### The biaxial strain in the (001) plane at which Ir (fcc) reaches a target c-axis Drude plasma energy

This section looks at the c-axis Drude plasma energy of Ir (fcc). We look for the biaxial strain in the (001) plane where it equals 10.16 eV, within 0.07 eV. All runs use optB86b-vdW in VASP 6.6.1. Only the following settings are possible for the runs: -3, -1.5, +1.5 and +3 %.

The first run is at +3 %. It gives 9.87 eV.

The search started at one end of the range, and the result was too low. That leaves only the settings on one side. I chose +1.5 % for the next run. The result was 10.18 eV. So the target of 10.16 eV is met within the tolerance. It took two runs.